Question: for which strain along [111] under uniaxial stress is the volume per atom of HfRu (CsCl type) equal to 17.80 Å³, within 0.01 Å³? I settle it with calculations at the BLYP level in Quantum ESPRESSO. Runs are only possible at -1.5, 0, +1.5 and +3 %.

A first run at 0 % yields 17.72 Å³. The result is too low. I know that stretching a crystal usually gives it more volume, so the next setting is +3 %. It gives 17.89 Å³.

A straight line through the last two runs reaches the target at about +1.4 %. The nearest available setting is +1.5 %, which gives 17.80 Å³. With this I have met the target of 17.80 Å³ after three runs.

Here is the full list of runs, kept in the order I ran them.

| strain (%) | volume per atom (Å³) |
|---|---|
| 0 | 17.72 |
| 3 | 17.89 |
| 1.5 | 17.80 |